**W2Mo2Se5S3 (P3m1): finding the pressure that gives a target lattice parameter c**

To find the pressure at which W2Mo2Se5S3 (P3m1) has a lattice parameter c of 24.51 Å, within 0.07 Å, a series of PBE+D3(BJ) calculations was run in the unnamed code. Runs can be performed at 0, 2, 4, 6 and 8 GPa, and at no settings in between.

A first calculation at 0 GPa returns 25.02 Å. At this point the result is too high. It is known that pressure usually shortens the lattice parameters. This points the search toward 4 GPa, where the value is 24.13 Å. From the last two runs, a linear estimate puts the target at about 2.3 GPa. The closest setting available is 2 GPa, and there the result is 24.49 Å. This meets the target of 24.51 Å within the tolerance, so the search stops after three runs.